Which of 13 crystals of three elements has a Young's modulus of 287.47 GPa, within 10.00 GPa? We calculate the Young's modulus with GFN1-xTB in tblite 0.8.0, one candidate at a time. Earlier calculations give us a starting point: the volume per atom of each candidate, shown in the table below.

| candidate | structure | volume per atom (Å³) |
|---|---|---|
| Al6AsP5 | Pmm2 | 21.448 |
| Ti4C3N | Pm-3m | 9.665 |
| Si5SnC6 | P31m | 11.574 |
| SiGe4Sn5 | Cm | 27.978 |
| ZnPb4Se5 | I4/mmm | 25.534 |
| Si7GeSn4 | Cm | 25.291 |
| In4As3P | Pmm2 | 27.676 |
| Ga3BiN4 | Pm | 14.392 |
| Al4As3P | Amm2 | 21.535 |
| HfTi5N6 | P2/m | 9.277 |
| CuAg3I4 | R-3m | 27.703 |
| Ag2BrCl | P4/mmm | 23.519 |
| In5BP6 | Cm | 23.548 |

Among crystals of three elements, a larger volume per atom usually goes with a lower Young's modulus, according to earlier results. This helps us decide which candidate to try next.

1. The search opens with SiGe4Sn5, whose calculated Young's modulus is 62.01 GPa.
2. The result is below the target. We therefore move to a smaller volume per atom and try Ga3BiN4 (14.392 Å³), which gives 75.99 GPa.
3. Too low. The next candidate should have a smaller volume per atom, so we pick HfTi5N6, with 9.277 Å³, and get 283.07 GPa.

That makes this crystal the one we wanted, and the search is done.